A search among crystals that contain sulfur for a given refractive index at 193 nm

To find a crystal among 14 crystals that contain sulfur whose refractive index at 193 nm equals 1.21 within 0.06, we calculated the refractive index at 193 nm candidate by candidate using PBEsol in VASP 6.6.1.

For each candidate, the band gap obtained in earlier calculations is given in the table below.

```
candidate   structure  band gap (eV)
ZnCu2GeS4         I-4           0.65
CaAgAuSiS4         C2           0.52
Ga2TeS2        I4_1md           1.99
AlCuS2          I-42d           1.76
CaWS4          I4_1/a           0.80
CuBSeS            P-4           1.50
Ag4TeSe3S2         Cm           0.00
CdHg3S4         Pm-3m           0.00
HgS         rock salt           0.00
CuInS2          P-4m2           0.00
AlAgS2           Amm2           0.00
Ag4TeSeS4          Cm           0.00
GaIn3S6            P1           1.12
AgGaS2         I4/mcm           0.00
```

Earlier results for crystals that contain sulfur show that those with a larger band gap mostly also have a higher refractive index at 193 nm, and this trend guided the choice among the candidates.

For the first candidate, CuBSeS, we obtain a refractive index at 193 nm of 2.75. This is above the target, so we turned to a crystal with a smaller band gap, namely Ag4TeSe3S2 (0.00 eV), which gives 1.19. The crystal thus meets the target of 1.21 within the tolerance and is the one the search was aimed at.